For TiCdCu2Te4 (I-42m), the aim is to find the strain along [110] under uniaxial stress at which the uniaxial stress comes to 0.176 GPa within 0.040 GPa. Calculations with PBE, carried out in VASP, settle the matter. It should be kept in mind that the available settings are restricted to -1, -0.5, +0.5 and +1 %, and no calculation can be performed between or beyond them.

At +1 %, the starting point, the result is 0.397 GPa.

It is known that more stretching needs more tensile stress. With the current value too high, this fixes the side on which the search must continue, and the run with -0.5 % returned -0.199 GPa.

Drawing a straight line through the last two points, one expects the target near +0.44 %. The run at +0.5 %, the nearest setting to this, yields 0.198 GPa.

This lies within the tolerance, and the search ends here.